## Screening crystals of space group P2/m for a chosen value of the mean nearest-neighbour distance

To find which of 10 crystals of space group P2/m reaches a mean nearest-neighbour distance of 1.9355 Å within 0.0300 Å, the candidates are calculated one by one with optB88-vdW in CP2K. Listed below is the mean atomic mass of each candidate, which is already known.

| candidate | mean atomic mass (u) |
|---|---|
| ZrHfTi2Se8 | 83.10 |
| GeSn3O8 | 46.40 |
| ZrSnTe4 | 120.06 |
| TaPtTe4 | 147.74 |
| Nb2O5 | 37.97 |
| ZrHfTi2Te8 | 115.52 |
| CaYScTe2Se2 | 83.87 |
| HfPtS4 | 83.64 |
| ZrHfTi2S8 | 51.83 |
| TaPtS4 | 84.05 |

Earlier results for crystals of space group P2/m show that those with a higher mean atomic mass mostly have a larger mean nearest-neighbour distance. This guides the choice among the candidates.

First, TaPtTe4 is calculated, giving a mean nearest-neighbour distance of 2.7830 Å. To bring the value down, the next candidate is ZrHfTi2S8, whose mean atomic mass is lower at 51.83 u. The result is 2.4984 Å. Since the value is too high, a crystal with a lower mean atomic mass is chosen next. This is Nb2O5, with 37.97 u, and it gives 1.9349 Å. With this result inside the tolerance, the search among crystals ends after three runs.